**Target volume per atom for Ba3HfTi2O9 (Amm2) and the strain along [001] under uniaxial stress that yields it**

Question: at which strain along [001] under uniaxial stress does the volume per atom of Ba3HfTi2O9 (Amm2) reach 13.66 Å³, within 0.02 Å³? Calculations with SevenNet-l3i5+D3(BJ) in SevenNet answer it. Runs are available only at -2.4, -1.2, 0, +1.2 and +2.4 %.

First run: -2.4 %, giving 13.55 Å³. The value is too low, and stretching a crystal usually gives it more volume. So -1.2 % comes next. It gives 13.65 Å³. That is close enough to 13.66 Å³. Search done after two runs.